### Finding a crystal with a given ionisation energy among films that contain arsenic

Among 11 films that contain arsenic, I look for one whose ionisation energy is 4.3 eV within 0.1 eV. Each candidate gets its own RPBE calculation in GPAW. For the structures, I used the result of a relaxation with PBEsol done before these runs. I list below the known band gap of the candidates, as obtained in earlier calculations.

| candidate | crystal structure | film | band gap (eV) |
|---|---|---|---|
| Al2SbAs(110) | – | 9 Å, As at the surface | 0.9 |
| In2SbAs(11-20) | P3m1 | 4.4 Å | 1.6 |
| Cu2AsBr(11-20) | P3m1 | 5.3 Å | 0.4 |
| GaInAsN(11-20) | P3m1 | 7.2 Å | 0.3 |
| GaIn2As2P(010) | Cm | 4.2 Å | 1.7 |
| AlInAsP(010) | Cc | 4.1 Å | 2.0 |
| CuAgAs2S2(100) | Pmn2_1 | 5.7 Å | 1.1 |
| Ga4Sb2AsP(010) | Cm | 6.2 Å | 0.2 |
| Mg2AsCl(11-20) | R3m | 8.7 Å | 1.0 |
| InAs(10-10) | wurtzite | 11.2 Å | 0.8 |
| Al3BiAs2(100) | I-4m2 | 4.2 Å | 1.1 |

I choose the next candidate using a trend seen earlier for films that contain arsenic: where the band gap is larger, the ionisation energy is mostly higher as well. For AlInAsP(010), the first candidate, the ionisation energy comes out as 5.3 eV. That is too high, so I take a crystal with a smaller band gap next: Cu2AsBr(11-20), whose band gap is 0.4 eV. It gives 4.2 eV. The result lies within the tolerance, so this crystal is the one sought.